Among 9 crystals that contain tungsten, we search for a minimum direct gap of 1.318 eV, with a tolerance of 0.020 eV. The minimum direct gap is calculated for one candidate after another, with LDA in GPAW. The structures used here come from an earlier relaxation with rev-vdW-DF2. For each candidate, the mean atomic mass is known in advance. The values are listed here.

```
candidate  structure  mean atomic mass (u)
WMo3Se8        P-6m2                 91.95
WMoO4          P-6m2                 57.30
WTeSe           Pnnm                130.14
WSiAs2O8          Pm                 40.81
Cu2WSe2S2         P2                 76.14
W4SeS7          P3m1                 86.56
WMoTe2SeS       P3m1                107.67
WMoTe3S       Pmc2_1                115.77
WMoTe3Se          Pm                123.59
```

For crystals that contain tungsten, earlier results show that the mean atomic mass and the minimum direct gap mostly move in opposite ways. So a higher mean atomic mass points to a smaller minimum direct gap. I chose candidates with this in mind.

Our first candidate is WMoTe3Se, with a calculated minimum direct gap of 0.842 eV. Since the result is too low, we look for a lower mean atomic mass. W4SeS7 has 86.56 u. Its result is 1.321 eV. This is within the tolerance. So this crystal is the one, found after two runs.